Among 10 crystals of space group Amm2, we search for one with a maximum atomic spin moment of 2.78 μB within 0.08 μB, calculating each candidate separately with PBE in GPAW 26.7.0. The calculations used crystal structures that had been relaxed beforehand with PBEsol. Earlier calculations give the following values of density of states near the Fermi level for the candidates.

```
candidate	DOS within 0.2 eV of the Fermi level (states/eV per atom)
Co4NiPd3	1.002
Co3Rh3W2	0.624
Cr3Fe3Ge2	0.888
Co3Ir3W2	0.651
Y2Mn2AlSb	1.240
Mn2Fe5Ni	1.541
Fe6CoPt	0.628
Co3NiSn2	1.187
Y2V2AlSb	0.956
VMnAl2B2	0.429
```

The next candidate was chosen using a trend from earlier results for crystals of space group Amm2: a higher density of states near the Fermi level mostly goes with a larger maximum atomic spin moment. For the first candidate, Cr3Fe3Ge2, the result is 1.91 μB. Because this is too low, we move to a higher density of states near the Fermi level and calculate Y2Mn2AlSb, whose density of states near the Fermi level is 1.240 states/eV per atom. This gives 2.78 μB. The search stopped here, since this crystal gives the required value within the tolerance.